The question is which of 12 crystals that contain molybdenum has a basal-plane product of resistivity and mean free path of 22.735 ×10⁻¹⁶ Ω m², within 0.400 ×10⁻¹⁶ Ω m². We calculate the basal-plane product of resistivity and mean free path for one candidate at a time, with PBE+D3(BJ) in VASP.

Previous calculations provide the volume per atom of all candidates, and we summarise them in the table that follows.

\begin{tabular}{lrr}
\hline
candidate & structure & volume per atom (Å³) \\
\hline
NbMoTe2Se2 & P3m1 & 22.47 \\
NbMoSe4 & P-6m2 & 20.39 \\
ReMoTe2S2 & P3m1 & 20.02 \\
MoSnSe4 & P-6m2 & 22.17 \\
NbMoSeS3 & P3m1 & 18.50 \\
MoCl & R-3m & 17.01 \\
NbMoSe3S & P3m1 & 19.78 \\
HfMoTeS3 & P3m1 & 20.36 \\
TaMoSe3S & P3m1 & 19.88 \\
TaMoTe2Se2 & P3m1 & 22.78 \\
TaMoSe4 & P-6m2 & 20.33 \\
ZrMoTeS3 & P3m1 & 20.41 \\
\hline
\end{tabular}

Earlier results for crystals that contain molybdenum show that those with a larger volume per atom mostly have a larger basal-plane product of resistivity and mean free path. This guides the choice of the next candidate. We begin with NbMoSe4. Result: 21.554 ×10⁻¹⁶ Ω m². That is too low, so a crystal with a larger volume per atom is next: ZrMoTeS3, with a volume per atom of 20.41 Å³. It gives 15.338 ×10⁻¹⁶ Ω m². ZrMoTeS3 does not follow the rule of thumb: its result lies further from the target. This shows that the volume per atom is not all that matters. The search continues. We are below the target and go to a larger volume per atom: the calculation for TaMoTe2Se2, with a volume per atom of 22.78 Å³, yields 22.572 ×10⁻¹⁶ Ω m². This is within tolerance: TaMoTe2Se2, with 22.572 ×10⁻¹⁶ Ω m² (target 22.735 ×10⁻¹⁶ Ω m², three runs in total).